The target is a lattice parameter c of 9.427 Å for Si7Ge (Cmm2), within 0.009 Å. The setting to vary is the pressure. Each run uses PBE in CP2K. The search is limited to the settings 0, 1.5, 3 and 4.5 GPa.

The first run is at 0 GPa. It gives 9.544 Å. The value so far is too high. We know that pressure usually shortens the lattice parameters. The next setting is therefore 1.5 GPa. It gives 9.481 Å. A straight line through the last two runs reaches the target at about 2.8 GPa. The nearest available setting is 3 GPa. It gives 9.423 Å. This matches the target of 9.427 Å within the tolerance. The search ends after three runs.

The table lists every run described above, in the order in which it was made.

```
pressure (GPa),c (Å)
0,9.544
1.5,9.481
3,9.423
```